The workflow calculates the electron affinity of 10 films with (001) faces, one at a time. It stops when a result lies within 0.1 eV of 3.0 eV. The calculations use optB88-vdW in CP2K. Earlier calculations provide the starting data. The table lists the mean nearest-neighbour distance for each candidate.

| candidate | crystal structure | film | mean nearest-neighbour distance (Å) |
|---|---|---|---|
| KVSe2(001) | C2/c | 5.2 Å | 2.562 |
| ZnWO4(001) | P2/c | 4.9 Å | 1.808 |
| PbSe(001) | rock salt | 12.4 Å | 2.921 |
| Ge5S2O8(001) | – | 9 Å, S at the surface | 1.809 |
| HfO2(001) | P2_1/c | 5.2 Å | 1.972 |
| GeO2(001) | – | 9 Å, O at the surface | 1.738 |
| TlBr(001) | rock salt | 10.2 Å | 3.304 |
| Ge5Se2O8(001) | – | 9 Å, Se at the surface | 1.829 |
| ZrTiO4(001) | P2_12_12 | 11.4 Å | 1.958 |
| CsI3(001) | Pnma | 10.1 Å | 3.199 |

Among films with (001) faces, a larger mean nearest-neighbour distance mostly goes with a smaller electron affinity. The search uses this to choose the next candidate.

The first calculation is for HfO2(001). The electron affinity is 3.2 eV. The value is too high. KVSe2(001) is calculated next, because its mean nearest-neighbour distance of 2.562 Å is larger. The result is 3.8 eV. KVSe2(001) breaks the expected tendency. Its result is further from the target than before. The mean nearest-neighbour distance is therefore not the only factor. Since the value is too high, the next crystal needs a larger mean nearest-neighbour distance. PbSe(001) has a mean nearest-neighbour distance of 2.921 Å. Its calculated value is 3.6 eV. The value exceeds the target. A crystal with a larger mean nearest-neighbour distance is chosen next: CsI3(001), at 3.199 Å. It gives 4.6 eV. For CsI3(001), the value went the wrong way. The mean nearest-neighbour distance alone does not determine the result. The search goes on. Since the value is too high, the next crystal needs a larger mean nearest-neighbour distance. TlBr(001) has a mean nearest-neighbour distance of 3.304 Å. Its calculated value is 3.1 eV. The sought crystal has been found. No further candidates are checked.